At which biaxial strain in the (0001) plane does the in-plane stress of LiAlS2 (P3m1) reach 2.772 GPa, within 0.300 GPa? To answer this, calculations with PBEsol in VASP are run at several settings. A run is possible at each of -3, -1.5, +1.5 and +3 %, and these are the only settings we can use.

At +1.5 %, the initial run gives a value of 1.539 GPa. The result up to this point is too low. It is known that more stretching needs more tensile stress, so the setting has to be shifted accordingly, and with +3 % the calculation gives 2.965 GPa. That is within the tolerance around the target of 2.772 GPa, which brings the search to an end. By interpolating between the results, we estimate that 2.772 GPa exactly would correspond to about +2.80 %.